This part of the report searches for the biaxial strain in the (001) plane that gives Li6AsClO5 (F-43m) a mean nearest-neighbour distance of 1.9626 Å, within 0.0005 Å, based on calculations with SevenNet-l3i5 in SevenNet. Only the settings 0, +0.75, +1.5 and +2.25 % were available for the runs.

At +2.25 %, the first calculation gives 1.9647 Å. It is known that stretching a crystal usually moves its atoms apart. As the current value was too high, this pointed towards +1.5 %, and that run returned 1.9625 Å. This is close enough to the target of 1.9626 Å, so the search ended after two runs. If one interpolates between the runs, the value of exactly 1.9626 Å would lie at about +1.534 %.